Among 10 crystals that contain sulfur, I looked for one with a mean nearest-neighbour distance of 2.48 Å (within 0.03 Å), calculating the candidates one after another with MACE-MPA-0 in MACE.

For all candidates the mean atomic mass is known in advance, as shown in the following table.

| candidate | structure | mean atomic mass (u) |
|---|---|---|
| Sn2TeS | R-3m | 99.27 |
| ScAl2GaS6 | R3 | 36.10 |
| K6TaNbS16 | C2 | 42.56 |
| Zn5TeSe2S2 | Imm2 | 67.66 |
| Zn2HgSe2S | Imm2 | 86.89 |
| TaCu3S4 | P-43m | 62.48 |
| TlBiSeS | C2/m | 131.10 |
| ZnCd5S6 | C2/m | 68.32 |
| Zn2GaAgS4 | Aem2 | 54.57 |
| RbFe2S3 | Cmcm | 48.89 |

Since earlier results for crystals that contain sulfur show that a higher mean atomic mass mostly comes with a larger mean nearest-neighbour distance, that relation is used to decide which candidate to try.

1. Starting with TaCu3S4, the calculation gives 2.34 Å.
2. That is too low, so the next candidate should have a mean atomic mass that is higher: Zn2HgSe2S, with 86.89 u. It gives 2.48 Å.

Since this meets the target value 2.48 Å, the search is finished.